**Searching among films that contain oxygen for a wanted electron affinity**

Calculations with PBEsol in GPAW are used to identify which of 14 films that contain oxygen reaches an electron affinity of 5.062 eV, within 0.200 eV, by taking the candidates one at a time. Before these calculations, the crystal structures had been relaxed with a different method, namely r2SCAN.

From earlier calculations, we know the band gap of each candidate. The values are collected in the table below.

\begin{tabular}{lrrr}
\hline
candidate & crystal structure & film & band gap (eV) \\
\hline
ZnCdO2(11-20) & P3m1 & 6.8 Å & 0.885 \\
NaMoO3F(010) & P2\_1/m & 7.4 Å & 2.976 \\
NaReO4(101) & I4\_1/a & 9.8 Å & 3.748 \\
SiGeO4(100) & P2\_1 & 4.3 Å & 4.402 \\
MgO(001) & – & 8 Å, Mg at the surface & 3.803 \\
CaSO4(001) & Cmcm & 10.5 Å & 5.516 \\
ZrSO(100) & P4/nmm & 9.0 Å & 1.540 \\
ZrHfTi2O8(010) & Imm2 & 10.1 Å & 1.824 \\
SiO2(001) & P4\_12\_12 & 8.9 Å & 4.043 \\
TaNO(001) & C2/m & 19.2 Å & 1.625 \\
CdSeO4(100) & Pmn2\_1 & 6.6 Å & 2.354 \\
TiSiO4(010) & Cmmm & 12.6 Å & 0.968 \\
AgReO4(001) & I4\_1/a & 8.5 Å & 1.810 \\
LaCuO2(11-20) & R-3m & 9.6 Å & 1.886 \\
\hline
\end{tabular}

Since earlier results for films that contain oxygen show that a larger band gap mostly goes with a smaller electron affinity, the band gap of each candidate serves as a guide in choosing which one to try.

Taking NaReO4(101) first, we obtain 3.355 eV. Because the last value is too low, the next candidate should have a smaller band gap. CdSeO4(100), at 2.354 eV, is chosen and yields 5.387 eV. If the last two results are joined by a straight line, the target falls at a band gap of about 2.577 eV. The nearest candidate still available is NaMoO3F(010), at 2.976 eV, with a result of 5.119 eV. This is within the tolerance around the target of 5.062 eV, so the crystal sought has been found.